Target for this search: a density of 21.43 g/cm³ for Pt (fcc), within 0.02 g/cm³, set by choosing the biaxial strain in the (110) plane. The runs are done with WC in Quantum ESPRESSO 7.5. The available settings are -0.5, 0, +0.5 and +1 %, and runs at settings in between are not possible.

Starting at −0.5 %, the calculation gives 21.46 g/cm³.
So far the result is too high. It is known that stretching a crystal usually lowers its density. Following this, the search moves to +0.5 % and obtains 21.29 g/cm³.
With the target between the values at −0.5 % and +0.5 %, a run at 0 % follows, giving 21.38 g/cm³.
Neither −0.5 % nor 0 % is close enough, although these neighbouring settings give results on either side of 21.43 g/cm³. Of the two, −0.5 % is closer, at 21.46 g/cm³. A linear estimate between them reaches the target at roughly −0.31 %.